This search looks for the share of Se replaced by Te at which GaSe (single layer) reaches a band gap of 1.819 eV, within 0.020 eV. I ran the calculations with PBE in GPAW. My runs are restricted to a fixed set of settings, namely 0, 33.3, 50, 83.3 and 100 %.

I started at 100 % and obtained 1.440 eV. I started at the end of the available range and got a value that was too low. That leaves only the settings on one side, and I continued with 83.3 %, which gave 1.530 eV. The linear estimate from the two latest runs is 30 %. Taking the nearest setting, 33.3 %, I obtained 1.725 eV. From a straight line through the last two runs I expected the target near 9 %. The run at 0 %, the nearest setting, gave 1.821 eV. The result lies within the tolerance of the target, so no further runs are needed.